Setting the distance to the site's neighbours of NiSi (P2_13) through the share of Si replaced by Sn

We determine the share of Si replaced by Sn for which the distance to the site's neighbours of NiSi (P2_13) comes to 2.567 Å, within 0.008 Å, by a sequence of calculations with MACE-MPA-0 in MACE 0.3.16. At settings other than 0, 6.25, 12.5 and 25 %, no runs could be done.

At 0 %, the first calculation yields 2.397 Å. Since the search began at an end of the range and the result there is too low, only one side of the range is left to examine. The calculation at 12.5 % gives 2.583 Å. Since the results at 0 % and 12.5 % bracket the target, a run is made at 6.25 %, which lies between them. It yields 2.563 Å. This lies within the tolerance, and the search ends after three runs.